For Si5Sn3 (Cmm2), the strain along [100] under uniaxial stress is varied until the volume per atom is within 0.030 Å³ of 24.766 Å³. All runs use PBEsol in VASP. Calculations are available only at -2, -1, 0, +1 and +2 %.

At 0 %, the first calculation yields 24.893 Å³.

The current value is too high. Since stretching a crystal usually gives it more volume, the next setting is −1 %, which gives 24.770 Å³.

That lies within the tolerance, so no further runs are made.